# A worked example: the ionisation energy of Sb4Te3Se3 (single layer) as a function of the biaxial strain in its plane

Here we want to know what biaxial strain in its plane brings the ionisation energy of Sb4Te3Se3 (single layer) to 5.02 eV, within a tolerance of 0.03 eV. Each step is a calculation with PBE using GPAW 26.7.0. In this tutorial, the only settings we can run are -3, -1.5, 0, +1.5 and +3 %.

To begin, a run at 0 % yields 5.12 eV.
That is too high. With only one run, we do not yet know which way to go, so a second run is made at −3 %. It gives 4.78 eV.
Using a straight line through the two latest results, the estimate is about −0.9 %. The closest setting we can use is −1.5 %, and it yields 4.95 eV.
Neighbouring settings −1.5 % and 0 % bracket the target of 5.02 eV, yet neither comes within the tolerance, so no setting works here. Of the two, −1.5 % comes closest, giving 4.95 eV. Drawing a straight line between the two results, we would reach the target at about −0.9 %.